# Which of the crystals that contain aluminium has the wanted onset of strong absorption?

The task is to find, among 14 crystals that contain aluminium, a crystal whose onset of strong absorption is 3.45 eV, to within 0.09 eV. Each candidate is calculated in turn with r2SCAN in VASP.

For each candidate, the band gap is known from earlier calculations:

| candidate | structure | band gap (eV) |
|---|---|---|
| AlCuS2 | Pmn2_1 | 0.582 |
| Al2TeS2 | I4_1md | 3.105 |
| AlAg2BS4 | I-4 | 2.555 |
| Al2TeSeS | Cc | 3.027 |
| AlGaTeS2 | Pmm2 | 2.616 |
| LaScAl2O6 | P-3m1 | 4.031 |
| AlGa7C6 | Pm | 0.714 |
| AlGa3Te2Se2S2 | P1 | 2.210 |
| LaAlO3 | cubic perovskite | 4.018 |
| AlAgS2 | Amm2 | 0.293 |
| AlCuS2 | P6_3/mmc | 1.753 |
| Al2Te3 | I4_1md | 2.088 |
| AlGa2Ag3S6 | P31c | 1.497 |
| Na3Al2AgB2S8 | C2 | 3.141 |

Earlier results for crystals that contain aluminium show that those with a larger band gap mostly have a higher onset of strong absorption, and this guides the choice of candidates.

We begin with AlCuS2 (P6_3/mmc). Its onset of strong absorption comes out as 2.87 eV. As the value falls short of the target, a crystal with a larger band gap is chosen next. This is AlAg2BS4, at 2.555 eV, and the result is 3.47 eV. Since the result lies within the tolerance of the target, this is the crystal we were searching for.